Using G0W0@PBE in VASP, we look for the biaxial strain in the (0001) plane at which CrSe2 (P6_3/mmc) reaches a minimum direct gap of 0.943 eV, allowing 0.004 eV either way. All geometries were relaxed with rev-vdW-DF2 beforehand. Runs can only be done at the following settings: -1, 0, +1 and +2 %.

The first run, at 0 %, gives 0.987 eV.

That is too high, and from one run we cannot tell which way to go, so the second run is at +1 %. It gives 0.971 eV.

The last two runs, joined by a straight line, point to about +2.8 %. So we take +2 %, the closest available setting, which gives 0.944 eV.

This is close enough to the target of 0.943 eV, which ends the search after three runs.